Finding a wanted effective hole mass among single layers

The search covers 11 single layers, with the goal of an effective hole mass of 0.8 mₑ to within 0.1 mₑ. Candidates are calculated one by one with PBE as implemented in FLEUR MaX-R8.1. Structural relaxation was done separately, with PBEsol, before the properties were calculated.

Earlier calculations give the minimum direct gap of each candidate, as listed in the following table.

| candidate | minimum direct gap (eV) |
|---|---|
| LiBiCl4 | 3.198 |
| GaBCO | 1.429 |
| ScBCO | 0.480 |
| PbIBr | 3.075 |
| SrIBr | 4.563 |
| NaBiCl4 | 3.082 |
| WO2 | 1.994 |
| PbI2 | 2.907 |
| KBiCl4 | 2.930 |
| PbCl2 | 3.700 |
| InBCO | 0.809 |

The choice is guided by earlier results for single layers, in which a larger minimum direct gap was mostly accompanied by a larger effective hole mass.

1. The first candidate is GaBCO, whose effective hole mass comes out as 0.4 mₑ.
2. This is too low, so the next candidate should have a larger minimum direct gap: WO2, with 1.994 eV. It gives 0.8 mₑ.

Since this result is within the tolerance of the target value, the search among the candidates is complete.